To locate the pressure at which AlCdS2Cl (P2/m) attains a lattice parameter c of 7.65 Å within 0.01 Å, we performed r2SCAN calculations in VASP 6.6.1 at several settings. Within the present set of calculations, the setting can take only the values 0, 1.5, 3 and 4.5 GPa, and values in between are not accessible.

Starting at 0 GPa, we obtain 7.79 Å. As the current result is too high and pressure usually shortens the lattice parameters, the search continues on the side this indicates, with 3 GPa. That run gives 7.69 Å. Drawing a straight line through the two most recent results, we estimate that the target is reached near 4.2 GPa. We therefore run at 4.5 GPa, the closest available setting, and obtain 7.65 Å. With this value inside the tolerance, the search is complete after three runs.